The aim was to find the biaxial strain in the (001) plane for which the volume per atom of MnCoTe2 (Pmma) equals 17.29 Å³ to within 0.04 Å³. To this end, PBEsol calculations were run with VASP. Calculations can be performed only at the following settings: -3, -2, -1 and 0 %.

A first calculation was made at 0 %, yielding 17.77 Å³. So far the result is too high. It is known that stretching a crystal usually gives it more volume. Accordingly, -1 % is chosen as the next setting, and 17.51 Å³ is obtained. A linear estimate from the two most recent runs gives about -1.8 %. Since -2 % is the nearest available setting, it was used. The result was 17.26 Å³. The target of 17.29 Å³ is thus met within the tolerance, and the search is ended after three runs.

A record of the runs, in the order in which they were made, is given below.

```
strain (%)  volume per atom (Å³)
0                          17.77
-1                         17.51
-2                         17.26
```